To find the biaxial strain in the (0001) plane for which the volume per atom of GaBN2 (P3m1) equals 8.642 Å³ within 0.020 Å³, we run a series of r2SCAN calculations in VASP. Runs can be carried out at -0.8, 0, +0.8 and +1.6 % but not in between or beyond these settings.

The first run, at +0.8 %, gives 8.754 Å³.

So far the value is too high. Since stretching a crystal usually gives it more volume, the next run moves to the side that this points to, with 0 %, and gives 8.636 Å³. This meets the tolerance, and the search ends here, having taken two runs in total.